Goal: find the biaxial strain in the (001) plane at which AlInCu2S4 (I-4) has an in-plane stress of -0.78 GPa within 0.10 GPa, using PBE+D3(BJ) calculations in SIESTA 5.4.2. At settings other than -2, -1, +1 and +2 %, no runs can be done.

A first calculation at +2 % returns 1.39 GPa. So far the result is too high. Because more stretching needs more tensile stress, the search turns to +1 %. The run there gives 0.71 GPa.

From the last two results, a straight line suggests roughly -1.2 %. The nearest choice is -1 %, which gives -0.78 GPa. The target of -0.78 GPa is met within the tolerance, and the search is complete after three runs.

All runs described above are listed below in the order in which they were made.

\begin{tabular}{lr}
\hline
strain (\%) & in-plane stress (GPa) \\
\hline
2 & 1.39 \\
1 & 0.71 \\
-1 & -0.78 \\
\hline
\end{tabular}